Among 11 crystals that contain oxygen, we look for one with an elastic constant C11 within 10.00 GPa of 103.61 GPa. Calculations with PBEsol in Quantum ESPRESSO 7.5 are run for one candidate at a time.

The table below lists the formation energy of every candidate, taken from earlier calculations.

```
candidate,formation energy (eV/atom)
LaScO3 (P-6m2),-3.27
AlGaIn2O6 (P-6m2),-2.09
KTaO3 (cubic perovskite),-2.75
LiAlGeO4 (I-4),-2.30
BaMoO4 (I4_1/a),-2.61
RbLiO (P4/nmm),-1.42
TiZnO3 (R-3),-2.48
CaO (rock salt),-3.05
LiHgAs3O6 (R3),-1.10
BAsO4 (I-4),-1.71
LiNbO3 (cubic perovskite),-2.48
```

Earlier results for crystals that contain oxygen show that those with a higher formation energy mostly have a lower elastic constant C11. This guides the choice. Our first choice is LiNbO3, and its elastic constant C11 is 442.53 GPa. The value exceeds the target, which points to a crystal with a higher formation energy. LiHgAs3O6 has -1.10 eV/atom, and its calculation gives 40.37 GPa. A straight line through the last two results puts the target at a formation energy of about -1.32 eV/atom. Among the remaining candidates, RbLiO comes nearest, with -1.42 eV/atom, and gives 73.84 GPa. From a straight line through the two latest results, we expect the target near a formation energy of -1.70 eV/atom. The nearest remaining candidate is BAsO4, with -1.71 eV/atom, which gives 113.26 GPa. Since this result lies within the tolerance, this crystal is the one sought.